Which of the 9 crystals that contain indium has a minimum direct gap of 4.14 eV, to within 0.10 eV? Calculations with PBE0 in the unnamed code answer this, taking one candidate at a time. Crystal structures were relaxed beforehand with PBEsol.

For every candidate the mean atomic mass is available in advance:

| candidate | mean atomic mass (u) |
|---|---|
| Sc3InN4 (R-3m) | 38.2 |
| GaInO3 (R3c) | 46.5 |
| Ga3In2As5 (I-4m2) | 81.3 |
| Cs2NaInF6 (Fm-3m) | 51.8 |
| In7AsP6 (Cm) | 76.0 |
| GaIn3O6 (R3) | 51.0 |
| AlGaIn4As6 (P3m1) | 83.8 |
| Sc3AlIn2N6 (P31m) | 39.6 |
| YScInN3 (P3m1) | 48.5 |

The choice is guided by earlier results for crystals that contain indium, in which a higher mean atomic mass was mostly accompanied by a smaller minimum direct gap.

Calculation begins with AlGaIn4As6, which gives 1.19 eV. The result falls short of the target. The next candidate has a lower mean atomic mass: GaIn3O6 (51.0 u), giving 3.74 eV. A linear estimate gives about 45.9 u for the mean atomic mass required. Among the candidates not yet calculated, GaInO3 is closest at 46.5 u. Its result is 4.17 eV. This crystal is the one sought, and the search ends after three runs.